This search runs through 9 crystals that contain titanium to find a Young's modulus of 393.2 GPa, allowing 10.0 GPa. Calculations with PET-OMat-S in UPET are done for one crystal at a time. For each candidate, the formation energy is already available from previous calculations.

| candidate | formation energy (eV/atom) |
|---|---|
| TiB2 (P6/mmm) | −1.0408 |
| Ti3TaNb4Ru8 (P4mm) | −0.4087 |
| TiMnSi2 (P2_1) | −0.4538 |
| ZrTi3CrN5 (Cm) | −1.4692 |
| TiTaCo2Si2 (P2_1/m) | −0.7644 |
| Y2Zr3Hf2Ti (Fmm2) | 0.1153 |
| TiTaRu2 (Heusler) | −0.5385 |
| Ti6Sn2B (P-62m) | −0.4171 |
| HfTi2VSi4 (Pmmm) | −0.4233 |

The choice is guided by earlier results for crystals that contain titanium. In these, a higher formation energy mostly accompanies a lower Young's modulus. Starting with TiB2, the result is 556.4 GPa. This is too high, so a crystal with a higher formation energy is next: Ti3TaNb4Ru8, with −0.4087 eV/atom. It gives 205.4 GPa. A linear estimate places the target at a formation energy of about −0.7469 eV/atom. Among those not yet calculated, TiTaCo2Si2 comes closest with −0.7644 eV/atom. It yields 269.2 GPa. No crystal was found. The formation energy sought lies between −1.0408 eV/atom and −0.7644 eV/atom, according to the results obtained and the rule that directed the search. There is no untried candidate within these bounds. Of the crystals computed in three runs, TiTaCo2Si2 came closest, with 269.2 GPa.